This entry seeks the pressure at which MgO (rock salt) has a mean nearest-neighbour distance of 2.080 Å. A deviation of 0.002 Å is accepted. The runs use PET-OMat-S+D3(BJ) in UPET. Only the settings 0, 3, 6 and 9 GPa are available for runs.

Run one is at 0 GPa. It gives 2.106 Å.

It is known that pressure usually brings the atoms closer together. The value reached so far is too high. The next run therefore uses 6 GPa. Its result is 2.080 Å.

This lies within the tolerance, and the search ends.